The aim here is to find the pressure at which ZrGeO4 (Cmmm) has a lattice parameter c of 3.080 Å, to within 0.001 Å. The runs were done with PET-OMat-S in UPET. Bear in mind that we can only look at 0, 1.5, 3, 4.5 and 6 GPa, since those are the settings for which runs can be done here.

A first calculation at 0 GPa yields 3.090 Å. The value so far is too high. Since pressure usually shortens the lattice parameters, the next setting to try is 1.5 GPa, which gives 3.085 Å. From the last two runs, a linear estimate places the target at about 3.0 GPa. At 3 GPa, the closest available setting, the result is 3.080 Å. That meets the target within the tolerance, which ends the search after three runs.